We seek, among 8 sheets that contain selenium, a crystal whose in-plane Young's modulus equals 67.7 N/m to within 0.4 N/m, calculating the in-plane Young's modulus of each candidate in turn with SIESTA using PBE. As a starting point, the mean nearest-neighbour distance of every candidate is available from earlier calculations, and these values are given in the following table.

```
candidate  mean nearest-neighbour distance (Å)
Bi2TeSe2                                  2.99
Sb2TeSe2                                  2.93
HfSe2                                     2.70
MoSe2                                     2.57
PtSeS                                     2.47
GaSe                                      2.50
TiSeS                                     2.48
SnSeS                                     2.68
```

For sheets that contain selenium, earlier results show that the mean nearest-neighbour distance and the in-plane Young's modulus mostly move in opposite directions, with a larger mean nearest-neighbour distance usually coinciding with a lower in-plane Young's modulus, and the search made use of this. Calculated first, MoSe2 has an in-plane Young's modulus of 103.0 N/m. The value lies above the target, which points to a candidate whose mean nearest-neighbour distance is larger. For Bi2TeSe2, with 2.99 Å, the result is 54.0 N/m. Drawing a straight line through the two most recent results places the target at a mean nearest-neighbour distance of roughly 2.87 Å, which leads to Sb2TeSe2 (2.93 Å) and a result of 58.4 N/m. Since the target is undershot, the next candidate is HfSe2, whose mean nearest-neighbour distance is smaller at 2.70 Å, and it returns 67.7 N/m. As this result meets the target within the tolerance, this crystal is the one being looked for, and the search was complete after four runs.